## Pressure as a control on the lattice parameter c of TiGeO3 (Amm2)

This search looks for the pressure that brings the lattice parameter c of TiGeO3 (Amm2) to 5.999 Å within 0.020 Å. All runs use PBE in GPAW. Runs are possible at 0, 4, 8 and 16 GPa only, so the answer has to be one of these settings.

The search begins at 8 GPa, with a result of 5.695 Å. It is known that pressure usually shortens the lattice parameters. With the current value too low, this points to 4 GPa, and the result there is 5.813 Å. According to a straight line through the two latest runs, the target should be met near -2.3 GPa. The nearest setting, 0 GPa, gives 6.001 Å. That result lies close enough to 5.999 Å, so no further run is needed.